Among 11 films that contain tin, we look for a surface energy of 0.956 J/m² within 0.040 J/m². Candidates are run one after another, with MACE-MPA-0 in MACE 0.3.16. The table lists the mean nearest-neighbour distance of each candidate from earlier calculations.

| candidate | crystal structure | film | mean nearest-neighbour distance (Å) |
|---|---|---|---|
| HgSnN2(11-20) | R3m | 5.4 Å | 2.0760 |
| SnGeSiC(11-20) | R3m | 5.6 Å | 2.0415 |
| Cd2Ni3Sn2(001) | C2/m | 4.9 Å | 2.5889 |
| Cu3AuSn4(10-10) | P-3m1 | 7.2 Å | 2.6174 |
| YAuSn(10-10) | P6_3mc | 12.2 Å | 2.8732 |
| GeSn2N4(010) | P2_1/m | 6.6 Å | 1.9017 |
| Cu2SnS3(010) | Cc | 5.7 Å | 2.2874 |
| Cs2SnI6(111) | Fm-3m | 20.9 Å | 3.2057 |
| SnS(110) | Pnma | 5.7 Å | 2.5225 |
| CuAuSn(001) | I4/mmm | 19.4 Å | 2.7460 |
| SnPb4Te3S2(11-20) | R-3m | 8.8 Å | 2.8881 |

In films that contain tin, a lower surface energy mostly goes with a larger mean nearest-neighbour distance, according to earlier results. This guides the search.

The first candidate is SnS(110). Its surface energy comes out as 0.405 J/m².

That falls short. A smaller mean nearest-neighbour distance should help, so we take GeSn2N4(010) with 1.9017 Å. It yields 1.300 J/m².

A straight line through the last two results puts the target at a mean nearest-neighbour distance of about 2.1403 Å. Of the remaining crystals, HgSnN2(11-20) comes nearest (2.0760 Å). It gives 0.675 J/m².

From the last two results, a straight line gives about 1.9976 Å for the mean nearest-neighbour distance. We take SnGeSiC(11-20) (2.0415 Å) and get 0.964 J/m².

This is the crystal we wanted. We stop here.